## The biaxial strain in the (0001) plane at which Al2O3 (R-3c) reaches the wanted band gap

For Al2O3 (R-3c), we want a band gap of 6.743 eV (within 0.020 eV) and ask which biaxial strain in the (0001) plane gives it. Calculations with r2SCAN in GPAW 26.7.0 were used to find out. We did not relax the structures in this step. They had already been relaxed with PBEsol. The calculations could be done at -0.5, 0, +0.5 and +1 % only.

The first run, at 0 %, gives 7.063 eV. This is too high, and one run cannot tell us which way to go, so we tried +0.5 % next. It gives 6.904 eV. A straight line through the last two runs reaches the target at about +1.01 %. The nearest setting we can use is +1 %, and it gives 6.745 eV. This meets the target: at +1 %, the value is 6.745 eV, which is close enough to 6.743 eV. We needed three runs in total.